We search for the biaxial strain in the (0001) plane that brings the basal-plane product of resistivity and mean free path of NbN (NiAs type) to 27.50 ×10⁻¹⁶ Ω m² ± 0.30 ×10⁻¹⁶ Ω m², using r2SCAN in the unnamed code. Calculations are available only at -2, -1, 0, +1 and +2 %.

Starting from +2 % gives 26.26 ×10⁻¹⁶ Ω m². Since the first run, at the extreme setting, came out too low, the search can only move in one direction. 0 % comes next and gives 28.88 ×10⁻¹⁶ Ω m². By a linear estimate, the target lies at about +1.1 %. The next run uses +1 %, the nearest available, and gives 27.32 ×10⁻¹⁶ Ω m². This is within the tolerance, so the search ends after three runs.